## Volume per atom screening of crystals that contain selenium

Goal: pick, from 11 crystals that contain selenium, a crystal with a volume per atom of 29.851 Å³ within 0.300 Å³. The volume per atom comes from WC runs in SIESTA, one candidate at a time.

Each candidate's mean atomic mass is already known and appears below.

\begin{tabular}{lr}
\hline
candidate & mean atomic mass (u) \\
\hline
Zn4TeSe2S (Pmm2) & 72.39 \\
YTlSe2 (R-3m) & 112.81 \\
Cd3Te2Se (I4/mmm) & 111.90 \\
RbLaSe2 (R-3m) & 95.58 \\
InAgSe2 (R-3m) & 95.16 \\
SrSe (rock salt) & 83.30 \\
GeBi2Te2Se2 (Imm2) & 129.10 \\
BiSbSe3 (C2) & 113.53 \\
HgSbSe2 (R-3m) & 120.07 \\
Zn3Hg3Te5Se (P3m1) & 126.24 \\
Mg2Mn2Te3Se (P3m1) & 77.53 \\
\hline
\end{tabular}

Among crystals that contain selenium, those with a higher mean atomic mass mostly have a larger volume per atom, according to earlier results. We use this to choose the next candidate. The first calculation, for Zn4TeSe2S, returns a volume per atom of 23.377 Å³. Too low. The next choice is Cd3Te2Se, with a higher mean atomic mass of 111.90 u, and it returns 25.944 Å³. To raise the value, we pick a crystal with a higher mean atomic mass, GeBi2Te2Se2 at 129.10 u. It gives 30.758 Å³. The straight line through the two latest results hits the target near a mean atomic mass of 125.86 u. Zn3Hg3Te5Se, at 126.24 u, is the nearest remaining choice and returns 29.946 Å³. This crystal fits the target of 29.851 Å³, and the search stops here.